# Searching crystals that contain gallium for a target band gap

The task is to find, among 10 crystals that contain gallium, one with a band gap of 0.922 eV, to within 0.040 eV. Each candidate is calculated separately with LDA in SIESTA. For each candidate, the volume per atom is already known from previous calculations:

| candidate | structure | volume per atom (Å³) |
|---|---|---|
| AlGaIn4N6 | Cm | 13.6 |
| Ga2TeSe | P4/mmm | 21.9 |
| Ga2InN3 | I-4m2 | 12.4 |
| Al2GaIn5As2P6 | Cm | 23.8 |
| Ga2Pd | antifluorite | 16.7 |
| AlGa3SbAs3 | P3m1 | 24.0 |
| Ga2CS | P3m1 | 15.6 |
| Ga2AsP | I-42d | 21.1 |
| AlGa2In2As5 | P1 | 24.5 |
| Ga4Sb2AsP | Cm | 24.7 |

To choose among the candidates, we use what earlier results for crystals that contain gallium show: a larger volume per atom mostly comes with a smaller band gap. The first calculation, for Ga2Pd, gives a band gap of 0.000 eV. Since the result lies below the target, we turn to a crystal with a smaller volume per atom. This is AlGaIn4N6, at 13.6 Å³, and it gives 0.474 eV. That is too low, so the next candidate has a smaller volume per atom: Ga2InN3, with 12.4 Å³. It gives 0.899 eV. This is close enough to 0.922 eV, so this crystal is the answer to the search.